FeB (Pnma): strain along [001] under uniaxial stress required for a target uniaxial stress

Calculations with PBEsol in VASP serve to find the strain along [001] under uniaxial stress at which the uniaxial stress of FeB (Pnma) equals 2.246 GPa within 0.400 GPa. No settings other than -1, -0.5, +0.5 and +1 % were accessible to the calculations.

At +1 %, the first run yields 4.004 GPa.

The value so far is too high. Since more stretching needs more tensile stress, the next setting is +0.5 %, which gives 2.054 GPa.

This lies within the tolerance, and the search ends after two runs.